Setting the density of Mn3Pt2Mo3 (P-6m2) by adjusting the strain along [1-100] under uniaxial stress

The question here is at which strain along [1-100] under uniaxial stress the density of Mn3Pt2Mo3 (P-6m2) reaches 12.82 g/cm³, to within 0.01 g/cm³. We answer it with PBEsol calculations in VASP. We can run calculations at 0, +0.8, +1.6 and +2.4 % and at no other settings.

A first calculation at 0 % yields 12.94 g/cm³. The current value is too high. It is known that stretching a crystal usually lowers its density, so +0.8 % is the sensible next step. The run at +0.8 % gives 12.90 g/cm³. Drawing a straight line through the last two results puts the target at roughly +2.40 %. We therefore run at +2.4 %, the closest setting available, and get 12.82 g/cm³. The result lies within the tolerance, which ends the search after three runs.